# Tuning the density of Si2GeO6 (C222) by biaxial strain in the (010) plane

Which biaxial strain in the (010) plane brings the density of Si2GeO6 (C222) to 2.817 g/cm³, within 0.004 g/cm³? r2SCAN calculations in VASP are made at several settings to find out. The available settings are limited to -2, -1, 0, +1 and +2 %.

Starting at 0 % gives a value of 2.856 g/cm³.

It is known that stretching a crystal usually lowers its density. The value so far being too high, +2 % was chosen next and gave 2.815 g/cm³.

This meets the target of 2.817 g/cm³ within the tolerance, and the search stops after two runs.